Finding the pressure at which CdSe (wurtzite) reaches a target volume per atom

The question: at which pressure does the volume per atom of CdSe (wurtzite) reach 27.1 Å³, within 0.1 Å³? We answer it with bond-order calculations in LAMMPS. Runs are possible only at 0, 1, 2 and 4 GPa.

The first run is at 2 GPa. It gives 26.7 Å³.
We try 0 GPa next, because the value is too low and pressure lowers the volume per atom. The run gives 27.6 Å³.
The last two runs define a straight line. It meets the target at roughly 1.1 GPa. At 1 GPa, the nearest setting, we get 27.2 Å³.
The tolerance is met, and no further run is needed.